The question for GaP (zinc blende) is at which strain along [001] under uniaxial stress its volume per atom reaches 20.505 Å³, within 0.010 Å³. I am answering it with PET-MAD-S 1.6 calculations in UPET. For this question I am limited to the settings 0, +1.2, +2.4 and +3.6 %, and I cannot place runs between them.

At 0 % I get 20.209 Å³. The value so far was too low. Since stretching a crystal usually gives it more volume, I moved to +1.2 %, on the side this points to, and obtained 20.306 Å³. Drawing a straight line through the last two results, I estimate the target at roughly +3.7 %. I ran the closest available setting, +3.6 %, and got 20.503 Å³. This result lies within the tolerance, and I ended the search at this point.

The following table gathers the runs discussed above, listed in the sequence in which I performed them.

```
strain (%)  volume per atom (Å³)
0                         20.209
1.2                       20.306
3.6                       20.503
```